To find a crystal among 15 crystals that contain bismuth whose effective hole mass equals 1.51 mₑ within 0.07 mₑ, we calculated the effective hole mass candidate by candidate using PBE in GPAW. All calculations were performed on structures that had previously been relaxed with PBEsol.

Earlier calculations provide the band gap for each candidate, and these values are collected in the following table.

```
candidate,band gap (eV)
Bi3SbTe3S3 (Cm),0.705
Al2Ga2Bi2S9 (Pbam),1.253
LaAl2BiO6 (I-42m),2.584
ScGe2BiTe4Se (Cm),0.598
Bi3Se4Br (C2/m),0.979
Mn2BiSbSe4I2 (Cm),0.392
Na2NbBiO6 (R3),1.240
AlGaBi2O6 (R3),2.967
CaMg2BiP (P3m1),0.657
TaPb2BiO6 (Fm-3m),0.478
LuV2BiO8 (I-4),2.268
CaScBiTe2Se2 (P2/m),0.566
Al3GaBi2SbP (Cm),0.364
Al2Ga2Bi2Se9 (Pbam),0.512
Sc2AlBiO6 (Cm),1.817
```

Since earlier results for crystals that contain bismuth show that a larger effective hole mass is mostly found where the band gap is larger, the search was directed accordingly.

The search started with Mn2BiSbSe4I2, whose effective hole mass comes out as 0.99 mₑ. This is below the target, so we turned to a crystal with a larger band gap, namely Bi3SbTe3S3 (0.705 eV), which gives 0.30 mₑ. Against the rule of thumb, Bi3SbTe3S3 yields a value further from the target, so the band gap alone cannot account for the trend. We continued with the candidates still left. As the value lies below the target, the search continued with Sc2AlBiO6, which has a larger band gap of 1.817 eV and gives 1.23 mₑ. A straight line through the last two results puts the target at a band gap of about 2.152 eV. Of the candidates left, LuV2BiO8 comes nearest, with 2.268 eV. It gives 1.47 mₑ. This crystal is therefore the one sought, and the search ended after four runs.